**Search over biaxial strain in the (010) plane for a target in-plane stress of Zr2HfTaGe4 (Pmmm)**

At which biaxial strain in the (010) plane does the in-plane stress of Zr2HfTaGe4 (Pmmm) reach -1.929 GPa, within 0.300 GPa? PET-OMAD-S calculations in UPET 0.3.1 are used to find out. Runs are restricted to -1, -0.5, +0.5 and +1 %, with no intermediate settings possible.

At +0.5 %, the first calculation yields 1.595 GPa. The search moves to -1 %, because the value is too high and more stretching needs more tensile stress. The result there is -3.584 GPa.

A straight line through the last two results puts the target near -0.52 %. We run the nearest available setting, -0.5 %, and get -1.730 GPa. With the result this close to -1.929 GPa, within the tolerance, no further runs are needed. The search took three runs.